At which biaxial strain in the (0001) plane does the in-plane stress of Mg3Sb2 (P-3m1) reach 1.533 GPa, to within 0.300 GPa? Calculations with r2SCAN in VASP answer the question. The available runs cover -3, -1.5, +1.5 and +3 % and nothing in between.

The first run, at −1.5 %, gives −1.789 GPa. It is known that more stretching needs more tensile stress. With the current value too low, the search moves to +1.5 % and obtains 1.560 GPa. With the target reached within the tolerance, no further runs are needed. In total the search took two runs. An interpolation between the runs places exactly 1.533 GPa near +1.48 %.